Calculations with GFN1-xTB in tblite 0.8.0 determine the strain along [001] under uniaxial stress at which the transverse strain of Si3Ge3Sn4 (Imm2) comes to -0.382 %, within 0.050 %. The accessible settings are limited to -1.5, -0.75, +0.75 and +1.5 %.

Starting at +0.75 % gives -0.271 %.

The current value is too high. It is known that a crystal that is stretched in one direction usually shrinks across it, so the search moves to +1.5 % and obtains -0.545 %.

The search ends without a match. Settings +0.75 % and +1.5 % are neighbours whose results bracket -0.382 %, yet both fall outside the tolerance. Closest is +0.75 %, at -0.271 %, and a straight line between the two results meets the target near +1.05 %.